Calculations with PET-OMAD-S+D3(BJ) in UPET are used to find the strain along [001] under uniaxial stress at which the volume per atom of Hf2GeN4 (I-42d) comes to 12.22 Å³, within 0.01 Å³. The choice is limited to -2.4, -1.2, 0, +1.2 and +2.4 %, since these are the only settings at which runs can be made.

Starting at 0 %, the calculation gives 12.24 Å³.

Here the value is too high, and stretching a crystal usually gives it more volume. This points to −2.4 % as the next setting, which yields 12.12 Å³.

The target lies between the results at −2.4 % and 0 %, so the next run is at −1.2 %, between them. It gives 12.18 Å³.

The search ends without a match. The target, 12.22 Å³, lies between the results of the neighbouring settings −1.2 % and 0 %, and both miss it by more than the tolerance. The nearest is 0 % at 12.24 Å³, and linear interpolation places the target near −0.4 %.